# Finding the pressure that gives ZrSiO4 (R-3m) a chosen density

What pressure brings the density of ZrSiO4 (R-3m) to 2.32 g/cm³? We accept anything within 0.01 g/cm³ and find it with PET-OMat-S calculations in UPET. The settings we can run are 0, 2, 4 and 6 GPa, and those are the only ones available to us.

At 0 GPa, our first calculation comes out at 2.22 g/cm³. The value so far is too low. We know that pressure raises the density, so the next setting should be on the side this points to. That is 4 GPa, and it gives 2.31 g/cm³. That is within the tolerance, and the search stops after two runs.